## Finding the biaxial strain in the (001) plane that sets the density of Sc2TaNbO8 (Pnc2)

This search finds the biaxial strain in the (001) plane for which the density of Sc2TaNbO8 (Pnc2) equals 5.64 g/cm³ within 0.01 g/cm³. Calculations: MACE-MPA-0, MACE. The available settings are -1.2, 0, +1.2 and +2.4 %. No other settings can be run.

A first calculation at 0 % returns 5.72 g/cm³. The current value is too high, and stretching a crystal usually lowers its density. We therefore try +1.2 % and get 5.64 g/cm³. That is close enough to 5.64 g/cm³. The search stops after two runs.